This entry searches 11 crystals that contain aluminium for a density of 2.7 g/cm³, allowing a deviation of 0.3 g/cm³. Each candidate is calculated separately with MACE-MPA-0 in MACE.

Known in advance for all candidates is the mean atomic mass, as listed here:

```
candidate    structure  mean atomic mass (u)
TiAlNiRh          P4mm                 59.11
AlPt3       Cu3Au type                153.06
Ta2AlC        P6_3/mmc                100.22
YAl3P3N             Cm                 34.60
BaEuAl8           Cmmm                 50.51
MgHfAl2O6        I-42m                 35.28
AlCoCuRu         F-43m                 62.63
Al2CS             P3m1                 24.51
AlIn4P5           Imm2                 64.11
La2AlBiO6       P4/mmm                 60.98
AlIn3Sb2P2        Cmm2                 84.61
```

For crystals that contain aluminium, previous results indicate that the density is mostly higher where the mean atomic mass is higher. The choice of the next candidate is based on this trend. The first candidate is AlPt3, for which the density comes out as 16.8 g/cm³. Being too high, this result points to a crystal with a lower mean atomic mass. The choice falls on MgHfAl2O6 (35.28 u), which yields 6.1 g/cm³. A lower mean atomic mass is called for, as the last value was too high. For Al2CS, with a mean atomic mass of 24.51 u, the calculation gives 2.6 g/cm³. This crystal is the one sought, and the search concludes after three runs.